At which pressure does the mean nearest-neighbour distance of Si2Ge5Sn (R3m) reach 2.459 Å, within 0.002 Å? To answer this, calculations with GFN1-xTB in tblite 0.8.0 are run at several settings. The calculations, however, can only be carried out at 0, 1.5, 3 and 4.5 GPa, and at no other settings.

Starting at 0 GPa, we obtain 2.475 Å. The result up to this point is too high. It is known that pressure usually brings the atoms closer together, so the setting has to be shifted accordingly, and with 1.5 GPa the calculation gives 2.460 Å. This lies within the tolerance of the target, so the search ends here.